At which biaxial strain in the (001) plane does the density of InNi6As (P4/mmm) reach 9.181 g/cm³, to within 0.006 g/cm³? Calculations with MACE-MPA-0 in MACE are used to find out. A run may be requested at -1.5, -1, -0.5 and 0 %, but not at any other setting.

At 0 %, the starting point, the result is 9.146 g/cm³.

The value so far is too low. Since stretching a crystal usually lowers its density, the next setting to try is -0.5 %, which gives 9.184 g/cm³. The result falls within the tolerance, so no further runs are needed. In all, two runs were made.